GPAW 26.7.0 calculations with PBEsol guide the search. The target is a mean nearest-neighbour distance of 2.0886 Å for V3B2 (P4/mbm), within 0.0020 Å. We vary the biaxial strain in the (001) plane. Our data set gives results at -1.6, -0.8, 0, +0.8 and +1.6 % only.

Run one uses 0 % and yields 2.0785 Å.

Physics points the way here: stretching a crystal usually moves its atoms apart. With the value too low, we pick +0.8 %. The result is 2.0891 Å.

This meets the target of 2.0886 Å. The search ends.